# The degree of spin polarisation near the Fermi level across crystals that contain cobalt: a search for one value

Among 10 crystals that contain cobalt, we look for one with a degree of spin polarisation near the Fermi level of 66 %, within 2 %. We calculate candidates one by one with revPBE in VASP 6.6.1. The calculations start from crystal structures that PBE has already relaxed.

Below we list the mean atomic mass of the candidates, known beforehand.

| candidate | structure | mean atomic mass (u) |
|---|---|---|
| CoPdB | Fmmm | 58.7 |
| CoRuB | Fmmm | 56.9 |
| MnCoB | Fmmm | 41.6 |
| FeCoB | Fmmm | 41.9 |
| Fe2CoCu | Pmmm | 58.5 |
| Fe2CoNiB2 | Fmm2 | 41.8 |
| MnCoPd2 | Pmmm | 81.7 |
| Co3Rh | P-6m2 | 69.9 |
| Co3Rh | Cmmm | 69.9 |
| Al4CoNi2Pt | I4/mmm | 59.9 |

Earlier results on crystals that contain cobalt point to a trend: where the mean atomic mass is higher, the degree of spin polarisation near the Fermi level is mostly higher. This trend guides the choice.

We start with CoPdB, whose degree of spin polarisation near the Fermi level comes out at 50 %. We need a higher value, so we choose Co3Rh (P-6m2), with a higher mean atomic mass of 69.9 u. Its result is 47 %. The value for Co3Rh (P-6m2) departs from the target, against expectation. We keep in mind that the mean atomic mass is only a guide, and go on. Since the value lies below the target, we move to a higher mean atomic mass and take MnCoPd2, at 81.7 u. It yields 65 %. The result lies within the tolerance of the target, which makes this the crystal we seek.